Using vdW-DF-cx in SIESTA, we vary the biaxial strain in the (100) plane for In2O3 (Pbcn) until its band gap comes to 0.66 eV, within 0.01 eV. Before these calculations, all structures had been relaxed with PBE. We can run the calculations at -1.5, -1, -0.5 and 0 %, and at no other settings.

The first run, at 0 %, gives 0.63 eV. An extreme setting was used first, and the result was too low. The remaining candidates all lie on one side of it. Next is -1 %, with a result of 0.69 eV. A straight line through the two latest results hits the target at about -0.50 %. The closest setting is -0.5 %, with a result of 0.66 eV. This is within the tolerance, so the search ends here.

The runs described above are listed here in the sequence in which they were done.

```
strain (%)  band gap (eV)
0                    0.63
-1                   0.69
-0.5                 0.66
```